Target band gap 3.27 eV, tolerance 0.10 eV, among 12 crystals that contain sulfur. Calculations one candidate at a time, PBEsol0 in VASP. All structures had been relaxed with PBEsol prior to the calculations.

The mean atomic mass is already known for each candidate:

| candidate | structure | mean atomic mass (u) |
|---|---|---|
| Pb2SeS | R-3m | 131.4 |
| Hg2TeS | P-4m2 | 140.2 |
| CaSO4 | F-43m | 22.7 |
| Zn8Cd2TeSeS8 | Pm | 60.5 |
| Hg4SeS3 | P-43m | 122.2 |
| Mg3ZnSe2S2 | Fmm2 | 45.0 |
| Hg2SeS | P-4m2 | 128.1 |
| Zn4TeS3 | P-4m2 | 60.7 |
| MgZnSeS | I2_12_12_1 | 50.2 |
| Li8SO3 | P-42m | 11.3 |
| Mg5Te4S | R3m | 66.4 |
| Ag8SO3 | P-42m | 78.6 |

The choice of candidate relies on earlier results for crystals that contain sulfur, in which a higher mean atomic mass mostly came with a smaller band gap. For Hg4SeS3, calculated first, the result is 0.77 eV. A lower mean atomic mass should raise the result. Candidate Mg5Te4S (66.4 u) gives 3.28 eV. The target was 3.27 eV, and this crystal meets it. Search stopped after two runs.